## A search among crystals with the rock-salt structure for a chosen elastic constant C11

Among 10 crystals with the rock-salt structure, which one has an elastic constant C11 of 188.71 GPa to within 10.00 GPa? We calculate the elastic constant C11 with SevenNet-l3i5 in SevenNet 0.13.0, taking one candidate at a time. Earlier calculations provide the mean nearest-neighbour distance of every candidate. These values are collected in the following table.

```
candidate,mean nearest-neighbour distance (Å)
VN,2.06
InP,2.77
InSe,2.97
GaP,2.55
InC,2.42
NaCl,2.85
AlN,2.03
InSb,3.07
NbP,2.54
CdSe,2.87
```

Among crystals with the rock-salt structure, a larger mean nearest-neighbour distance mostly goes with a lower elastic constant C11, as earlier results show. This tells us which candidates to try first.

Our first calculation is for VN, and the result is 544.73 GPa. Too high. Following the rule of thumb, we move to a larger mean nearest-neighbour distance and calculate CdSe (2.87 Å), which gives 102.64 GPa. A straight line through the last two results puts the target at a mean nearest-neighbour distance of about 2.71 Å. Of the candidates left, InP comes nearest, at 2.77 Å, and it gives 123.91 GPa. The linear estimate from the last two results is a mean nearest-neighbour distance of about 2.47 Å. Among the remaining crystals, InC, with 2.42 Å, is nearest, and its value is 126.59 GPa. At this point the search has come up empty. Read through the rule that steered the search, the results so far suggest that the crystal we want should have a mean nearest-neighbour distance between 2.06 Å and 2.42 Å. None of the candidates we have not yet tried has a value in that window. Of all the crystals computed, InC came closest, at 126.59 GPa.